We search for the pressure that brings the volume per atom of TiAlBi2O6 (I4/m) to 11.274 Å³ ± 0.030 Å³. All runs use PBEsol in CP2K 2026.2. Runs are possible only at 0, 3, 6 and 12 GPa.

First run: 0 GPa, giving 11.600 Å³. The value so far is too high. Since pressure lowers the volume per atom, the next setting is 6 GPa. It gives 11.260 Å³.

This value is within the tolerance of the target. The search took two runs in total. An interpolation between runs puts the exact value of 11.274 Å³ at about 5.75 GPa.